Which of 10 crystals that contain barium has a volume per atom of 13.1 Å³, to within 0.6 Å³? The volume per atom is calculated with RPBE in VASP, one candidate at a time.

Each candidate's mean atomic mass is available in advance, and the values are set out below.

```
candidate,structure,mean atomic mass (u)
BaPbTeSe,R3m,138
Ba2TaAlO6,Fm-3m,58
BaSrHf2O6,Pmm2,68
BaSrZr2O6,Fm-3m,50
Ba2YNbO6,Fm-3m,55
BaMg2As2,P-3m1,67
BaMg2P2,P-3m1,50
BaSrHf2O6,Fm-3m,68
BaTiO3,cubic perovskite,47
BaTiAl2O6,I-42m,34
```

Previous results for crystals that contain barium suggest that a higher mean atomic mass generally accompanies a larger volume per atom. The choice of candidate is guided by this.

Take BaSrHf2O6 (Fm-3m) first. Its calculated volume per atom is 14.8 Å³.

Too high, so a lower mean atomic mass is wanted. We take BaMg2As2 (67 u), which yields 28.4 Å³.

The value for BaMg2As2 lies further from the target than before. The mean atomic mass is evidently not all that counts, and we proceed. To bring the value down, we move to BaTiAl2O6, whose mean atomic mass of 34 u is lower. Its result is 11.4 Å³.

The straight line through the last pair of results reaches the target at a mean atomic mass of about 37 u. We therefore take BaTiO3, whose mean atomic mass is 47 u, and find 13.4 Å³.

With this result we have found the crystal sought, and the search ends.